Among 12 crystals of space group R3, we look for a Young's modulus of 92.2 GPa, within 8.0 GPa, by computing one candidate at a time with SevenNet-0+D3(BJ) in SevenNet 0.13.0. For each candidate, the mean nearest-neighbour distance is known from earlier calculations, as the following table shows.

```
candidate  mean nearest-neighbour distance (Å)
KNaNb2O6                                2.0320
Sc2Br3Cl3                               2.5492
Mg2HfGeO6                               1.9690
AlIn3O6                                 2.0076
LaY2ScO6                                2.1961
MgGeBr6                                 2.5219
AlGa2InO6                               1.9400
Zn2HgO3                                 2.0324
Mg2TiSiO6                               1.8614
Al2GaInS6                               2.3857
Na2TaNbO6                               2.0194
ScAl2GaO6                               1.9022
```

The choice of candidates follows a trend seen in earlier results for crystals of space group R3. In these, a larger mean nearest-neighbour distance usually comes with a lower Young's modulus.

The search begins with Na2TaNbO6, which yields 146.8 GPa.

The result lies above the target, which points to LaY2ScO6 with its larger mean nearest-neighbour distance of 2.1961 Å. It yields 138.7 GPa.

The value exceeds the target. We therefore choose Al2GaInS6, whose mean nearest-neighbour distance is larger at 2.3857 Å, and obtain 90.0 GPa.

The crystal thus meets the target of 92.2 GPa, and no further candidate is needed.